This memo describes a search for the strain along [0001] under uniaxial stress at which NbSeS (P-6m2) has a density of 6.037 g/cm³, with a tolerance of 0.010 g/cm³. The calculations use LDA in SIESTA. Only the following settings can be evaluated: -3, -1.5, 0, +1.5 and +3 %.

The starting point is +3 %. The result there is 5.742 g/cm³.

With the result too low, the next setting is chosen on the side indicated by physics: stretching a crystal usually lowers its density. The run at 0 % returns 5.893 g/cm³.

A linear estimate from the last two runs places the target near -2.9 %. The run is therefore made at -3 %, the closest available setting, and gives 6.040 g/cm³.

This meets the tolerance, and the search is complete after three runs.